Which of 9 crystals of three elements has a band gap of 0.82 eV, within 0.03 eV? We calculate the band gap candidate by candidate with PBEsol in ABINIT 10.8.3. Each candidate comes with a known mean atomic mass, as listed here:

```json
[
  {"candidate": "TaVN2", "structure": "Imm2", "mean atomic mass (u)": 64.98},
  {"candidate": "Ti3NbSi4", "structure": "Pmmm", "mean atomic mass (u)": 43.61},
  {"candidate": "Ga2BP3", "structure": "P3m1", "mean atomic mass (u)": 40.53},
  {"candidate": "Si2Ge3Sn", "structure": "I-4m2", "mean atomic mass (u)": 65.46},
  {"candidate": "LiAlO2", "structure": "I4_1/amd", "mean atomic mass (u)": 16.48},
  {"candidate": "HfVN2", "structure": "P-6m2", "mean atomic mass (u)": 64.36},
  {"candidate": "AgNbO3", "structure": "P4/mbm", "mean atomic mass (u)": 49.75},
  {"candidate": "VBiTe4", "structure": "C2/m", "mean atomic mass (u)": 128.39},
  {"candidate": "TiSnSe4", "structure": "I-4", "mean atomic mass (u)": 80.41}
]
```

Among crystals of three elements, a higher mean atomic mass has mostly gone together with a smaller band gap in earlier results, and the search makes use of this. Candidate one is Si2Ge3Sn, which yields 0.15 eV. To raise the result, we pick AgNbO3, whose mean atomic mass is lower at 49.75 u. The calculation gives 0.82 eV. The value meets the target of 0.82 eV within the tolerance, so this crystal is the one we want.